Calculations with PBEsol in VASP 6.6.1 determine at which thickness of a hydrogen-capped film with (110) faces the electron affinity of SiSn (zinc blende) reaches 3.50 eV within 0.01 eV. Runs exist for 6.4, 8.5, 10.6 and 12.7 Å and for no other setting.

We start at 8.5 Å, which gives 3.41 eV. This falls short of the target, and a single point does not show which way to move. A run at 12.7 Å gives 3.56 eV. Between 8.5 Å and 12.7 Å the result must pass the target, so we run at 10.6 Å in between, obtaining 3.51 eV. This lies within tolerance, so the search stops after three runs.

The runs described above are summarized in the following table, in order of execution.

| thickness (Å) | electron affinity (eV) |
|---|---|
| 8.5 | 3.41 |
| 12.7 | 3.56 |
| 10.6 | 3.51 |